To find a substitution energy of 0.836 eV, within 0.100 eV, among 9 chromium-doped crystals that contain nitrogen, we evaluate the candidates one at a time with PET-OMat-S in UPET 0.3.1.

Earlier calculations give the change in volume per atom of each candidate, as the table below lists.

| candidate | crystal structure | defect | change in volume (%) |
|---|---|---|---|
| NbVN2 | Pmm2 | Cr-doped, cell of 32 atoms | -0.417 |
| TiN | rock salt | Cr-doped, cell of 32 atoms | -0.685 |
| Ti6CN5 | Cmmm | Cr-doped, cell of 24 atoms | -0.909 |
| HfWN2 | P-6m2 | Cr-doped, cell of 36 atoms | -1.165 |
| WMoN2 | P3m1 | Cr-doped, cell of 32 atoms | -1.383 |
| Si2SnN4 | Pm | Cr-doped, cell of 28 atoms | 1.690 |
| MoN | P6_3/mmc | Cr-doped, cell of 32 atoms | -1.196 |
| VFeN2 | P-4m2 | Cr-doped, cell of 32 atoms | -0.502 |
| W3Mo2N5 | Cm | Cr-doped, cell of 30 atoms | -1.063 |

For chromium-doped crystals that contain nitrogen, earlier results link a larger change in volume per atom to a higher substitution energy in most cases, and the search relies on this link.

For the first candidate, Cr-doped Si2SnN4, the calculation gives 2.780 eV.

To bring the result down, the next candidate is Cr-doped VFeN2, whose change in volume per atom of -0.502 % is smaller. It gives 0.779 eV.

The search therefore ends with this crystal, after two runs.